Which of 9 crystals of space group P2_1 that contain oxygen has a band gap of 2.94 eV, to within 0.10 eV? The band gap is obtained candidate by candidate from LDA calculations in VASP 6.6.1. The geometries used here come from an earlier relaxation with PBEsol. The candidates and their previously known mean atomic mass are as follows.

| candidate | mean atomic mass (u) |
|---|---|
| NbAlO4 | 30.65 |
| LaTaO4 | 63.98 |
| HfVO4 | 48.90 |
| AlPO4 | 20.33 |
| LuTaO4 | 69.99 |
| SiGeN2O | 28.95 |
| AlNO4 | 17.50 |
| HfTiO4 | 48.39 |
| ScTaO4 | 48.32 |

Earlier results for crystals of space group P2_1 that contain oxygen show that those with a higher mean atomic mass mostly have a smaller band gap. This trend guides the choice of candidates.

1. Calculated first, ScTaO4 has a band gap of 3.08 eV.
2. Since the result is too high, HfVO4 is chosen next for its higher mean atomic mass (48.90 u). Its calculation yields 0.00 eV.
3. A result below the target calls for a crystal with a lower mean atomic mass. The next candidate, HfTiO4 (48.39 u), gives 2.40 eV.

The search ended without a match. The results so far and the rule that guided the search place the wanted crystal at a mean atomic mass between 48.32 u and 48.39 u, but none of the untried candidates lies in that range. The closest result was that of ScTaO4, at 3.08 eV.